**Strain along [001] under uniaxial stress required for a target minimum direct gap in ZrO2 (Pca2_1)**

This section finds, by PBEsol calculations in VASP 6.6.1, the strain along [001] under uniaxial stress at which the minimum direct gap of ZrO2 (Pca2_1) comes within 0.009 eV of 3.999 eV. Calculations are available only at -1.2, 0, +1.2 and +2.4 %.

Starting at 0 %, the value obtained is 3.956 eV.

The result lies below the target. To find out which way the value moves, a run at -1.2 % is made, giving 3.998 eV.

The deviation from the target 3.999 eV is within the tolerance, so the search stops here.